Finding the biaxial strain in the (001) plane at which MgSiO3 (Pbcn) reaches a target volume per atom

We look for the biaxial strain in the (001) plane that brings the volume per atom of MgSiO3 (Pbcn) to 10.77 Å³ (tolerance 0.03 Å³), using LDA in VASP 6.6.1. Runs are possible only at -2.4, -1.2, 0, +1.2 and +2.4 %.

A run at 0 % opens the search with 10.48 Å³. The value so far is too low. Since stretching a crystal usually gives it more volume, the next run uses +2.4 %. It gives 10.83 Å³. Since the results at 0 % and +2.4 % bracket the target, we try +1.2 % in between and get 10.66 Å³. The target, 10.77 Å³, falls between two neighbouring settings, +1.2 % and +2.4 %. Neither result lies within the tolerance, so no setting fits. +2.4 % comes nearest with 10.83 Å³. By linear interpolation, the target corresponds to about +2.0 %.